Goal: pick, from 15 crystals of space group Cmcm, a crystal with a minimum optical phonon frequency of 46.62 cm⁻¹ within 5.00 cm⁻¹. The minimum optical phonon frequency comes from PBEsol runs in the unnamed code, one candidate at a time. We already know the bulk modulus of each candidate from earlier calculations, listed here.

| candidate | bulk modulus (GPa) |
|---|---|
| Rh2W | 319 |
| ThAu | 102 |
| ScZnCu | 102 |
| InI | 21 |
| InCl | 22 |
| SrBiIO2 | 41 |
| AgBF4 | 32 |
| CaTeO4 | 49 |
| BaZnSO | 68 |
| CaSeO4 | 58 |
| ScZnAu | 112 |
| InBr | 22 |
| Nb3Mo | 206 |
| ZrPb2 | 81 |
| NbV2C | 262 |

Among crystals of space group Cmcm, those with a higher bulk modulus mostly have a higher minimum optical phonon frequency, according to earlier results. We use this to choose the next candidate.

1. The search begins with ScZnAu. Its minimum optical phonon frequency comes out at 64.04 cm⁻¹.
2. To bring the value down, we pick a crystal with a lower bulk modulus, ZrPb2 at 81 GPa. It gives 44.65 cm⁻¹.

The result lies within the tolerance, so this is the crystal we look for, found after two runs.